## The lattice parameter a of BPO4 (I-4) as a function of pressure

At what pressure would the lattice parameter a of BPO4 (I-4) reach 4.13 Å, within 0.02 Å? Calculations with rVV10 in VASP were used to find out. Only a fixed set of settings was available for the simulations: 0, 4, 8 and 16 GPa.

At 0 GPa, the starting point, the result was 4.36 Å. The value so far was too high. Since pressure usually shortens the lattice parameters, the next run used 4 GPa, which gave 4.23 Å. The last two runs, joined by a straight line, pointed to roughly 7.1 GPa. At 8 GPa, the closest setting on offer, the result was 4.12 Å. This result fell within the tolerance, so no further runs were needed. In all, the search took three runs.